The task in this exercise is to find the biaxial strain in the (100) plane that brings the density of Ca4HfN4 (P-1) to 4.248 g/cm³, to within 0.010 g/cm³, using PET-OMat-S as implemented in UPET. Calculations are available only at the following settings: -2, -1, 0, +1 and +2 %.

We begin at 0 % and obtain 4.270 g/cm³. So far the result is too high. We know that stretching a crystal usually lowers its density. Following that, the next run uses +2 % and yields 4.171 g/cm³. With the target between the values for 0 % and +2 %, we choose +1 % in between and find 4.220 g/cm³. No setting meets the target of 4.248 g/cm³. Its value falls between the results for 0 % and +1 %, which are neighbours, but both miss it. Of the two, 0 % comes closest at 4.270 g/cm³, and linear interpolation places the target at about +0.4 %.